# The minimum direct gap of AlBN2 (Cm) and the strain along [010] under uniaxial stress that delivers it

The aim here is to find the strain along [010] under uniaxial stress at which AlBN2 (Cm) has a minimum direct gap of 2.913 eV, give or take 0.010 eV, using calculations with PBEsol in GPAW. The choice is limited, as the calculations can be carried out only at 0, +1.5, +3 and +4.5 %.

At +3 %, the starting point, the result is 2.988 eV. The result lies above the target. To learn which way to move, we need a second point, so the next run is at +1.5 %. It comes out at 2.913 eV. The run at +1.5 %, with 2.913 eV, meets the target, so we can stop after two runs.